For Ba3TiSn2O9 (P4/mmm), the band gap is to be brought to 1.72 eV within 0.03 eV by choosing the biaxial strain in the (100) plane. Runs use PBEsol in VASP. The available settings are -1.6, -0.8, 0, +0.8 and +1.6 %, and no others.

A first run is made at 0 %. It gives 1.56 eV. Too low. The direction is not yet known, so a second run is made at +0.8 %. It gives 1.42 eV. A straight line through the two latest points meets the target at roughly -0.91 %. Next is -0.8 %, the nearest available, giving 1.70 eV. This is close enough: 1.70 eV at -0.8 %. Three runs were needed.